## Matching a desired density within crystals that contain phosphorus

Among 12 crystals that contain phosphorus, we seek one with a density of 3.48 g/cm³ to within 0.10 g/cm³, calculating the density with PBE in VASP for one candidate at a time.

The mean atomic mass, already known for every candidate, is listed below.

```
candidate         mean atomic mass (u)
B3P (Cu3Au type)                 15.85
NbP (P4/nmm)                     61.94
BP2 (I4_1/amd)                   24.25
Sc2BP3 (P4/mmm)                  32.27
Al2GaP2 (P4/mmm)                 37.13
Hg3P2 (P-3m1)                   132.74
Sb3P2 (R-3m)                     85.45
P2Te (Cmmm)                      63.18
As3P2 (P-3m1)                    57.34
Ga4P (P-43m)                     61.97
Si2P (P-6m2)                     29.05
Al3Ga2P5 (C2)                    37.53
```

In the case of crystals that contain phosphorus, earlier work shows that a higher mean atomic mass is largely associated with a higher density, and the search is steered accordingly.

The first candidate, Si2P, gives a density of 3.33 g/cm³. With the value too low, a higher mean atomic mass is sought, and Sc2BP3 (32.27 u) is selected. It returns 3.55 g/cm³. Agreement with 3.48 g/cm³ is achieved within the tolerance, identifying this crystal as the one sought.